The question is which strain along [0001] under uniaxial stress gives MgZnO2 (P3m1) a band gap of 2.24 eV, within a tolerance of 0.01 eV. Each step is a calculation with r2SCAN, carried out in VASP. Because runs can only be performed at 0, +1.5, +3 and +4.5 %, the question comes down to choosing among these settings.

Starting at 0 %, the calculation returns 2.31 eV. The search began at the edge of the range, where the result turned out too high. That narrowed the options to settings on one side only, and the following run, with +1.5 %, gives 2.28 eV.

A straight line through the last two runs reaches the target at about +3.5 %. The nearest available setting is +3 %, which gives 2.24 eV. This result is close enough to the target of 2.24 eV, and the search stops.